In this exercise we ask at which biaxial strain in the (001) plane the density of LaCN2Cl (P2_1/m) reaches 4.771 g/cm³, within 0.009 g/cm³. We answer it with PBEsol calculations in VASP. The available settings are limited to -3.6, -2.4, -1.2 and 0 %.

Our first try is at -2.4 %, and it comes out at 4.714 g/cm³.
The value so far is too low. Since stretching a crystal usually lowers its density, the next setting should be -3.6 %. It gives 4.773 g/cm³.
That is close enough to the target of 4.771 g/cm³, and we can stop.